**Finding a target refractive index among crystals of space group P-43m**

Which of 10 crystals of space group P-43m has a refractive index of 2.28, within 0.03? The refractive index is calculated with PBE in the unnamed code, one candidate at a time.

The band gap of each candidate is known from earlier calculations, as listed below.

| candidate | band gap (eV) |
|---|---|
| Be4SeS3 | 2.66 |
| NbCu3Se4 | 1.37 |
| Mg3ZnSe4 | 2.08 |
| Be4Se3S | 2.60 |
| Na3Li5Se4 | 2.66 |
| SiSn3C4 | 1.60 |
| Na7LiSe4 | 2.11 |
| TaCu3S4 | 1.91 |
| NbCu3S4 | 1.66 |
| VCu3S4 | 1.02 |

Guiding the choice is a trend from earlier results for crystals of space group P-43m: those with a larger band gap mostly have a lower refractive index.

1. With Na7LiSe4 as the starting point, the result is 1.99.
2. Too low. Turning to a smaller band gap, the next candidate is SiSn3C4 (1.60 eV), which gives 3.08.
3. Linear estimate: a band gap near 1.97 eV. The closest remaining candidate is TaCu3S4 at 1.91 eV, which yields 2.46.
4. From the last two results, a straight line points to a band gap near 2.00 eV. Running Mg3ZnSe4, at 2.08 eV, gives 2.29.

That matches the target of 2.28, so this is the crystal the search was looking for. Total: four runs.